## Reaching a chosen minimum direct gap in HfTiPb2O6 (P4mm) by adjusting pressure

For HfTiPb2O6 (P4mm), we search for the pressure that yields a minimum direct gap of 1.79 eV, allowing a deviation of 0.02 eV. Each trial is a calculation with revTPSS in VASP. Before these calculations, the crystal structures had been relaxed with a different method, namely PBE. The settings available for the runs are limited to 0, 5, 10, 15 and 20 GPa.

Starting at 0 GPa, we obtain 2.22 eV. With the first setting at the end of the range giving a value that is too high, there is only one direction left in which to look. The search therefore continues with 10 GPa, which yields 1.90 eV. The linear estimate based on the two most recent runs is about 13.4 GPa. Since 15 GPa is the nearest setting available, we calculate there and find 1.84 eV. A straight line through the last two runs reaches the target at about 19.2 GPa. The nearest available setting is 20 GPa, and there the result is 1.80 eV. This lies within the tolerance of the target, so the search ends here.